Target band gap within crystals that contain indium

Target: a band gap of 2.666 eV, within 0.100 eV, among 13 crystals that contain indium. Calculations run one candidate at a time, with B3LYP in VASP 6.6.1. Before these runs, all structures were relaxed using LDA. Known mean atomic mass of each candidate:

| candidate | structure | mean atomic mass (u) |
|---|---|---|
| ScAlGaInO6 | R3 | 35.2 |
| ScGaInN3 | P2_1 | 45.3 |
| ScInO3 | P6_3/mmc | 41.6 |
| AlGaInN3 | P2_1 | 42.3 |
| Sc3InN4 | Pmmm | 38.2 |
| GaInCu2O4 | P2/m | 47.0 |
| ScInS3 | P6_3/mmc | 51.2 |
| Sc2AlInN4 | Pmmm | 36.0 |
| Al3InN4 | Pmmm | 31.5 |
| ScAl2InN4 | Pmmm | 33.7 |
| ScInCu2O4 | C2/m | 43.9 |
| GaInAsP | R3m | 72.6 |
| ScInSe3 | P6_3/mmc | 79.3 |

Earlier results for crystals that contain indium show that those with a higher mean atomic mass mostly have a smaller band gap. This guides the choice. ScGaInN3 is calculated first and gives 3.879 eV. The value lies above the target. A higher mean atomic mass is called for, and ScInS3, at 51.2 u, gives 2.305 eV. A linear estimate from the last two results points to a mean atomic mass near 49.8 u. The closest remaining candidate is GaInCu2O4, at 47.0 u, which gives 2.605 eV. Found after three runs: this crystal is within the tolerance of the target value.